### Locating, among single layers, a crystal of given ionisation energy

Which of 11 single layers reaches an ionisation energy of 5.41 eV, within 0.08 eV? To answer this, I computed the ionisation energy of one candidate at a time with PBE+D3(BJ) in VASP.

Earlier calculations provide the band gap for each of the candidates. These values are collected in the table below.

```
candidate   band gap (eV)
HfO2                 4.91
ZnSe                 2.33
ZrHfTiSe6            0.00
Cd2AsI               0.34
CdI2O6               3.48
AgSbBr4              1.44
Ge2AsP               1.56
SiP                  1.86
Bi4BrCl3O4           2.68
TiS3                 0.29
MgGeBr6              1.58
```

For single layers, previous results indicate that the ionisation energy is mostly higher when the band gap is larger. This guided my selection.

I started the search with ZrHfTiSe6, whose ionisation energy came out as 5.26 eV. That is too low. Moving to a larger band gap, I calculated TiS3, whose band gap is 0.29 eV, and found 5.38 eV. This matches the target of 5.41 eV within the tolerance, so the search ended here after two runs.